For Ga2AsP (P3m1), we searched for the strain along [0001] under uniaxial stress yielding a volume per atom of 21.76 Å³ within 0.02 Å³, with each run calculated at the PET-OMat-S+D3(BJ) level in UPET. Runs can be carried out only at -0.8, 0, +0.8 and +1.6 %, with no intermediate settings.

At +0.8 %, the initial run returns 21.65 Å³. It is known that stretching a crystal usually gives it more volume. As the value reached so far is too low, the search moves to the side this points to, where +1.6 % gives 21.77 Å³. Since this is within the tolerance, the search is complete after two runs. Interpolation between the runs places the setting for exactly 21.76 Å³ at roughly +1.533 %.